## Picking out one of the crystals of three elements by its effective electron mass

Out of 11 crystals of three elements, which one has an effective electron mass of 0.29 mₑ, within 0.03 mₑ? We calculate effective electron mass one candidate at a time with rVV10 in VASP 6.6.1. All structures had already been relaxed with PBEsol before these calculations. For each candidate, the minimum direct gap is already known from earlier calculations, as shown in the table.

| candidate | structure | minimum direct gap (eV) |
|---|---|---|
| B2PN | I-42d | 2.506 |
| Al2SbAs | P-4m2 | 0.677 |
| ScGa2N3 | Imm2 | 2.603 |
| NaBiS2 | I4_1/amd | 0.953 |
| BaPbS2 | R-3m | 1.711 |
| Zr3HfO8 | I-42m | 4.229 |
| MgSc2Se4 | spinel | 1.008 |
| YNbO4 | P2/c | 3.833 |
| MgSc2O4 | spinel | 3.865 |
| MgZnSe2 | P6_3mc | 1.461 |
| MgSc2S4 | spinel | 1.517 |

For crystals of three elements, a larger minimum direct gap has mostly gone with a larger effective electron mass in earlier results, so that's a useful guide here.

We start with NaBiS2, and its effective electron mass comes out at 0.15 mₑ.

Since the result is below the target, we pick MgZnSe2 with its larger minimum direct gap of 1.461 eV. That gives 0.12 mₑ.

So MgZnSe2 took us further from the target, even though minimum direct gap said otherwise. Minimum direct gap is only a rough guide, and the search continues. Since the result is below the target, we pick BaPbS2 with its larger minimum direct gap of 1.711 eV. That gives 0.27 mₑ.

So this is the crystal we were looking for.